# Searching among crystals that contain barium for a given volume per atom

Which of 12 crystals that contain barium has a volume per atom of 13.797 Å³, to within 0.050 Å³? To answer this, the volume per atom is calculated for one candidate at a time, with PBE+U in the unnamed code.

The table below gives the mean atomic mass of each candidate, which is known in advance.

```
candidate   structure  mean atomic mass (u)
Ba2ZrTiO6        Pmm2                  51.0
BaSrZrTiO6      F-43m                  46.0
Ba2HfNbO6      P4/mmm                  64.2
Ba2TiSnO6      P4/mmm                  53.7
Ba2HfTiO6        Pmm2                  59.7
BaSrTi2O6         R3m                  41.7
Ba2TiPbO6      P4/mmm                  62.6
BaSrZr2O6         R3m                  50.3
Ba2ZrHfO6      P4/mmm                  64.0
Ba2HfPbO6      P4/mmm                  75.6
Ba2TiSnO6        Pmm2                  53.7
Ba2ZrTiO6      P4/mmm                  51.0
```

Earlier results for crystals that contain barium show that those with a higher mean atomic mass mostly have a larger volume per atom. This guides the choice of the next candidate.

Starting with Ba2HfPbO6, we obtain a volume per atom of 15.554 Å³.

The result is above the target. We therefore move to a lower mean atomic mass and take Ba2TiSnO6 (P4/mmm) (53.7 u), which gives 13.790 Å³.

That matches the target, 13.797 Å³, and the search ends here.